To locate the biaxial strain in the (100) plane that brings the mean nearest-neighbour distance of Al5GaP6 (Cm) to 2.4217 Å (tolerance 0.0010 Å), we carried out a series of GFN1-xTB calculations with tblite. Calculations are available only at the following settings: 0, +1, +2 and +3 %.

The first setting, 0 %, gives a value of 2.4052 Å. It is known that stretching a crystal usually moves its atoms apart. As the value so far was too low, the search moved to +1 %, where the result was 2.4135 Å.

A linear estimate from the last two results places the target near +2.0 %. At the closest available setting, +2 %, we obtain 2.4214 Å. This agrees with the target of 2.4217 Å within the tolerance, and the search ends after three runs.